Finding the share of Te replaced by Se that gives AgInTe2 (I-42d) a chosen longitudinal speed of sound

In this part I wanted to find out at which share of Te replaced by Se the longitudinal speed of sound of AgInTe2 (I-42d) reaches 3.323 km/s, within 0.010 km/s. To answer this I ran calculations with PBEsol in VASP. Runs were possible only at 0, 25, 50, 75 and 100 %, so I had to choose from these values.

I began with a run at 0 %, which gave 3.258 km/s.
Since I had started at one end of the range and the result was too low, I could only move in one direction. I chose 50 % next, and it gave 3.362 km/s.
A linear estimate from the last two runs put the target at about 31 %. I could not use that value exactly, so I ran 25 % instead and obtained 3.316 km/s.
That is close enough to the target of 3.323 km/s, and the search ended after three runs.